Tuning the volume per atom of Zn (hcp) by strain along [0001] under uniaxial stress

This section reports on a search for the strain along [0001] under uniaxial stress at which Zn (hcp) attains a volume per atom of 14.68 Å³, with a tolerance of 0.02 Å³. All runs use PBE+D3(BJ) in CP2K 2026.2. Runs are possible at -1, 0, +1 and +2 % and at no other settings.

The initial run was made at 0 % and produced 14.56 Å³.

The value obtained so far is too low. Since stretching a crystal usually gives it more volume, the next run was made at +2 %, which gives 14.81 Å³.

A linear estimate from the last two results places the target at about +1.0 %. The run was made at +1 %, the closest setting available, and yielded 14.68 Å³.

With 14.68 Å³ at +1 %, the target has been met, after three runs.

All of the runs discussed in this section are collected below in chronological order.

| strain (%) | volume per atom (Å³) |
|---|---|
| 0 | 14.56 |
| 2 | 14.81 |
| 1 | 14.68 |